### Finding the strain along [100] under uniaxial stress that gives MgZnO2 (Pmc2_1) the wanted uniaxial stress

The question here is at which strain along [100] under uniaxial stress the uniaxial stress of MgZnO2 (Pmc2_1) reaches -1.99 GPa, within 0.20 GPa. I answer it with calculations using LDA in CP2K 2026.2. Runs are possible only at the following settings: -1.6, -0.8, +0.8 and +1.6 %.

Starting at -0.8 %, the calculation gives -1.01 GPa.

So far the result is too high. It is known that more stretching needs more tensile stress. That points to -1.6 % as the next setting, and it gives -2.09 GPa.

The target of -1.99 GPa is now met within the tolerance, so the search ends after two runs.

An interpolation between runs gives about -1.526 % for exactly -1.99 GPa.